Which pressure gives Sb (bcc) a mean nearest-neighbour distance of 3.2386 Å, within 0.0030 Å, is the question here, and calculations with r2SCAN in VASP settle it. Only the settings 0, 1, 2 and 4 GPa enter the calculations, so the answer must come from among them.

At 1 GPa, the first calculation yields 3.2516 Å. The current result is too high, and pressure usually brings the atoms closer together. The next run therefore uses 4 GPa and yields 3.2095 Å. The linear estimate from the last two runs points to about 1.9 GPa. We run the nearest available setting, 2 GPa, and obtain 3.2367 Å. This meets the target of 3.2386 Å within the tolerance, so no further runs are needed.